**Pressure at which HfTaC2 (P4/mmm) attains the wanted lattice parameter c**

The pressure at which the lattice parameter c of HfTaC2 (P4/mmm) reaches 4.506 Å within 0.005 Å is sought. It is determined by PBE calculations with GPAW 26.7.0. Runs are restricted to 0, 5, 10, 15 and 20 GPa, and no other settings can be used.

The first run, at 0 GPa, gives 4.545 Å. It is known that pressure usually shortens the lattice parameters. With the current value too high, 10 GPa was therefore chosen next, and 4.496 Å was obtained. Since the target falls between the values at 0 GPa and 10 GPa, a run at 5 GPa follows, yielding 4.519 Å. No setting meets the target. The target of 4.506 Å lies between the results for the neighbouring settings 5 GPa and 10 GPa, but neither result is within the tolerance. The closest is 10 GPa, with 4.496 Å. A straight-line interpolation between the two reaches the target at about 7.8 GPa.

All runs described above are listed below in the order in which they were made.

```
pressure (GPa)	c (Å)
0	4.545
10	4.496
5	4.519
```